**Finding the shear strain ε_xy that gives Rh (fcc) a desired energy above the undeformed crystal**

To find out which shear strain ε_xy gives Rh (fcc) an energy above the undeformed crystal of 3.0 meV/atom, within 0.6 meV/atom, we carry out a series of LDA calculations in the unnamed code. Calculations are available only at the following settings: +0.29, +0.57, +0.86, +1.14, +1.43, +1.71 and +2 %.

The first run, at +1.14 %, gives 4.7 meV/atom. The value so far is too high. Since the energy rises as the crystal is deformed further, the next setting to try is +0.86 %, which gives 2.7 meV/atom. This is close enough to 3.0 meV/atom to end the search, which took two runs in total.